Aim: to find which of 11 crystals that contain yttrium has an effective hole mass of 0.735 mₑ, within 0.020 mₑ. The effective hole mass is calculated with r2SCAN in VASP, one candidate at a time.

Earlier calculations give the following values of band gap for the candidates.

| candidate | band gap (eV) |
|---|---|
| YScAlInN4 (P2/m) | 1.889 |
| Y6ScAlN8 (P2/m) | 0.611 |
| YGaO3 (cubic perovskite) | 3.296 |
| YSc2Al2N5 (C2/m) | 1.189 |
| La2YAl3O9 (P-3m1) | 3.771 |
| Y3Sc3AlN7 (Cm) | 0.671 |
| LaYSc2O6 (P4/mmm) | 3.041 |
| CaY4CdSe8 (F-43m) | 1.751 |
| YTaO4 (C2/c) | 4.597 |
| Y3BiSe2O4 (Amm2) | 2.165 |
| YScGaN3 (P3m1) | 1.198 |

The choice is guided by earlier results for crystals that contain yttrium: in most of them, a larger band gap is accompanied by a larger effective hole mass.

The search starts with La2YAl3O9, which gives 0.857 mₑ. This is too high, so a crystal with a smaller band gap is taken next: YGaO3, with 3.296 eV. It gives 0.819 mₑ. Linear estimate from the last two results: a band gap of about 2.246 eV. The closest candidate left is Y3BiSe2O4, at 2.165 eV, which gives 0.648 mₑ. The last two results, taken on a straight line, point to a band gap of about 2.740 eV. The next candidate is therefore LaYSc2O6 (3.041 eV), giving 0.728 mₑ. The crystal sought has thus been found, and the search is complete.